The aim is to set the strain along [100] under uniaxial stress so that Ga3InSbP3 (Pmm2) reaches a transverse strain of 0.499 %, to within 0.060 %. Calculations with GFN1-xTB in tblite 0.8.0 are used for this. Only a fixed set of settings is allowed: -2.4, -1.2, +1.2 and +2.4 %.

We start at -1.2 %. The result is 0.323 %. So far the value is too low. Since a crystal that is stretched in one direction usually shrinks across it, the search moves to -2.4 %. The result is 0.647 %. No setting meets the target. The settings -2.4 % and -1.2 % are neighbours, and 0.499 % falls between their results. Both miss the tolerance. The nearer is -2.4 %, with 0.647 %. Linear interpolation puts the target at roughly -1.9 %.